# Finding a crystal with a target maximum zone-centre phonon frequency without LO shift among crystals that contain aluminium

Our target is a maximum zone-centre phonon frequency without LO shift of 284 cm⁻¹, with a tolerance of 20 cm⁻¹, somewhere among 13 crystals that contain aluminium. We calculate the candidates one by one with PBEsol in the unnamed plane-wave code.

Earlier calculations have already provided the mean nearest-neighbour distance of these candidates. They are listed here.

| candidate | mean nearest-neighbour distance (Å) |
|---|---|
| GaAlAs2 (Pmc2_1) | 2.450 |
| Al2CuPt3 (P4/mmm) | 2.606 |
| AlCuRu2 (Heusler) | 2.555 |
| AlInC3N6 (R3c) | 1.384 |
| Al3Ga2P5 (C2) | 2.362 |
| AlGa2In2Sb5 (R3m) | 2.685 |
| Al3In (P-6m2) | 2.863 |
| ScAl3O6 (R3) | 1.887 |
| Al5Ni (I4/mcm) | 2.518 |
| Sc3AlN4 (R-3m) | 2.174 |
| Al3GaIn2N6 (P3m1) | 1.936 |
| AlGaIn2O6 (R3) | 1.976 |
| MgAl2O4 (spinel) | 1.926 |

Among crystals that contain aluminium, a larger mean nearest-neighbour distance has mostly gone with a lower maximum zone-centre phonon frequency without LO shift in earlier results, and the search uses this to choose the next candidate.

The first candidate is Al3GaIn2N6, and its maximum zone-centre phonon frequency without LO shift comes out as 802 cm⁻¹.

Too high, so we choose a larger mean nearest-neighbour distance. The next candidate is Al3Ga2P5 (2.362 Å), which gives 439 cm⁻¹.

From a straight line through the last two points, the target should lie near a mean nearest-neighbour distance of 2.544 Å. Among the remaining candidates, AlCuRu2 (2.555 Å) is closest, and it yields 339 cm⁻¹.

A straight line through the last two results puts the target at a mean nearest-neighbour distance of about 2.661 Å. Of the candidates left, AlGa2In2Sb5 comes nearest (2.685 Å), and it gives 311 cm⁻¹.

The linear estimate from the last two results is a mean nearest-neighbour distance of about 2.810 Å. We take Al3In, the nearest candidate left with 2.863 Å, and obtain 295 cm⁻¹.

That settles it after five runs: this crystal is the one we were looking for.